The volume per atom of RbZnF3 (cubic perovskite) was to be brought to 14.93 Å³, within 0.01 Å³, by choice of the biaxial strain in the (111) plane. The runs used SevenNet-l3i5 in SevenNet 0.13.0. Runs were possible only at the following settings: 0, +0.5, +1 and +1.5 %.

The run at +0.5 % came first and gave 14.75 Å³. The next setting, +1.5 %, was chosen on the side indicated by the fact that stretching a crystal usually gives it more volume, as the value so far was too low. It gave 14.93 Å³. That met the target of 14.93 Å³ within the tolerance, so the search stopped.